For 14 crystals that contain molybdenum, a density of 9.62 g/cm³ is sought, within 0.20 g/cm³. One candidate at a time is calculated, using vdW-DF-cx in VASP.

Known values of mean atomic mass are given for all candidates in the following table.

| candidate | mean atomic mass (u) |
|---|---|
| Mo2SeS3 (P3m1) | 61.18 |
| TaMoN2 (P-6m2) | 76.23 |
| MoTeS (R3m) | 85.20 |
| CuMo (P4/mmm) | 79.75 |
| NiMo (CsCl type) | 77.32 |
| InMo (CsCl type) | 105.38 |
| NbMo (CsCl type) | 94.43 |
| Ti3MoGe2 (P-3m1) | 64.14 |
| RuMo (WC type) | 98.51 |
| MoP (WC type) | 63.46 |
| WMoN2 (P3m1) | 76.95 |
| MoN (WC type) | 54.98 |
| NbAl10Mo (P312) | 38.22 |
| MoSb (CsCl type) | 108.86 |

Earlier results for crystals that contain molybdenum show that those with a higher mean atomic mass mostly have a higher density. This is used to guide the choice.

The search begins with MoSb. It gives 10.11 g/cm³. This is too high. So a crystal with a lower mean atomic mass is taken next: InMo, with 105.38 u. It gives 9.95 g/cm³. The result is too high. A lower mean atomic mass is therefore sought. RuMo is chosen (98.51 u), and it gives 11.40 g/cm³. The rule of thumb fails for RuMo. Its result lies further from the target. The mean atomic mass alone is not enough. The search proceeds. Since the result is above the target, a crystal with a lower mean atomic mass comes next. MoTeS, at 85.20 u, gives 6.81 g/cm³. A linear estimate points to a mean atomic mass of about 93.35 u. Among the remaining crystals, NbMo is closest (94.43 u). For it, 9.52 g/cm³ is found. This crystal is accordingly the one looked for, and no further crystals are examined.